## The transverse speed of sound as a search criterion across crystals of space group P-6m2

We look among 11 crystals of space group P-6m2 for one with a transverse speed of sound of 3.106 km/s, within 0.060 km/s. The transverse speed of sound is calculated for one candidate at a time, with PBEsol in GPAW.

For each candidate, the volume per atom is known from earlier calculations. The values are as follows.

| candidate | volume per atom (Å³) |
|---|---|
| KSn2AsBr2 | 30.0 |
| RuMoGe | 14.3 |
| CsSn2AsBr2 | 32.3 |
| NaSn2AsBr2 | 27.5 |
| Al2CuAg | 14.8 |
| Na6BiSb | 29.6 |
| TiMoSi2 | 14.6 |
| Na2Be2SbAs | 20.6 |
| RbSn2AsBr2 | 31.0 |
| Ba2AuPtAs2 | 26.2 |
| La2LuScO6 | 15.3 |

In earlier results for crystals of space group P-6m2, a lower transverse speed of sound mostly comes with a larger volume per atom. Candidates are chosen with this in mind.

1. A first calculation, for RbSn2AsBr2, gives 1.595 km/s.
2. Since the value is too low, we try La2LuScO6. Its volume per atom of 15.3 Å³ is smaller. The result is 3.072 km/s.

The tolerance is met. The search is complete after two runs.